# Target minimum direct gap for Ga2O3 (R-3c): search over biaxial strain in the (0001) plane

For Ga2O3 (R-3c), we look for the biaxial strain in the (0001) plane at which the minimum direct gap equals 5.34 eV to within 0.04 eV. Each run uses GLLB-SC in GPAW. Structures used here come from earlier relaxations with PBEsol. The available runs cover -2, -1, 0, +1 and +2 % and no other settings.

A first run at 0 % yields 5.05 eV. Too low, but a single run does not tell us the direction. At +1 % the result is 4.78 eV. The straight line through the last two results meets the target at roughly −1.1 %. Running at the nearest setting, −1 %, gives 5.22 eV. From the last two runs, a linear estimate gives −1.5 %. At −2 %, the closest available setting, the result is 5.35 eV. With this, the target is met and the search is complete.